Searching films with (100) faces for a target ionisation energy

Among 13 films with (100) faces, one with an ionisation energy of 5.008 eV is sought. The tolerance is 0.100 eV. Candidates are calculated one after the other with PBEsol in Quantum ESPRESSO.

For each candidate, the mean nearest-neighbour distance is known from previous calculations. The table collects these values.

| candidate | crystal structure | film | mean nearest-neighbour distance (Å) |
|---|---|---|---|
| LiSiNO(100) | Pca2_1 | 10.4 Å | 1.6968 |
| AlInAs2(100) | Pmn2_1 | 8.3 Å | 2.4881 |
| Sc3InN4(100) | I4/mmm | 6.8 Å | 2.1984 |
| ZrTiO4(100) | Pmn2_1 | 7.8 Å | 1.8506 |
| NaN3(100) | C2/m | 11.8 Å | 1.5008 |
| Cd2HgSe2S(100) | Imm2 | 6.4 Å | 2.5482 |
| ZrBN2Cl(100) | I-4m2 | 7.8 Å | 1.7314 |
| AlIn2As3(100) | I-4m2 | 6.3 Å | 2.5501 |
| RbAuO2(100) | Cmcm | 9.4 Å | 2.1833 |
| BaLiTeF(100) | P4/nmm | 6.7 Å | 2.5902 |
| Sc3Al2N5(100) | C2/m | 8.8 Å | 1.9927 |
| CsNa3O2(100) | C2/m | 20.1 Å | 2.3667 |
| Hg3SeS2(100) | I-4m2 | 8.4 Å | 2.5020 |

The candidates are films with (100) faces. For such films with (100) faces, earlier results link a larger mean nearest-neighbour distance with a lower ionisation energy in most cases. The choice relies on this link. A first calculation for LiSiNO(100) gives 6.043 eV. That is too high. The next candidate has a larger mean nearest-neighbour distance. It is ZrTiO4(100), with a mean nearest-neighbour distance of 1.8506 Å. It gives 7.373 eV. For ZrTiO4(100), the value went the wrong way. The rule of thumb failed here. The mean nearest-neighbour distance alone does not decide. The search continues. Since the result was too high, I moved to a crystal with a larger mean nearest-neighbour distance, AlIn2As3(100) (2.5501 Å), and got 4.997 eV. This crystal is the one sought. The search ends.